Using VASP 6.6.1 with mBEEF, candidates among 11 crystals of space group I4/mmm are calculated one by one until one has a volume per atom of 16.03 Å³, within 0.30 Å³. Known mean atomic masses of the candidates:

```
candidate	mean atomic mass (u)
Ti2Ta3	127.72
Al3W	66.20
InAu2	169.59
Ta3Nb2	145.73
Ti3VC4	30.32
AlAu2	140.31
Ta3Mo2	146.95
WSi2	80.00
Sr2TiO4	41.01
Hf6Ta	178.84
Au2Sn	170.88
```

Among crystals of space group I4/mmm, a higher mean atomic mass mostly goes with a larger volume per atom, according to earlier results. The choice follows this.

1. Starting with WSi2, the volume per atom comes out at 13.15 Å³.
2. The result lies below the target. The next candidate therefore has a higher mean atomic mass: AlAu2, at 140.31 u, which gives 15.87 Å³.

It meets the target of 16.03 Å³. This is the crystal sought.